Which of 9 crystals of space group P6_3/mmc that contain phosphorus has an elastic constant C44 of 16.4 GPa, within 1.0 GPa? The elastic constant C44 is calculated with PET-OMAD-S in UPET 0.3.1, one candidate at a time.

The formation energy of each candidate, known from earlier calculations:

| candidate | formation energy (eV/atom) |
|---|---|
| SrCuP | -0.85 |
| Ta2PC | -0.84 |
| CaGa2P2 | -0.69 |
| MgGa2P2 | -0.39 |
| SrGa2P2 | -0.67 |
| K3P | -0.22 |
| KSnP | -0.12 |
| KZnP | -0.45 |
| KCuP | -0.23 |

The choice is guided by earlier results for crystals of space group P6_3/mmc that contain phosphorus: where the formation energy is higher, the elastic constant C44 is mostly lower.

For MgGa2P2, the first candidate, the result is 33.5 GPa.

That is too high, so a crystal with a higher formation energy is next: KCuP, at -0.23 eV/atom. It gives 15.9 GPa.

This is the crystal that was sought, and the search ends.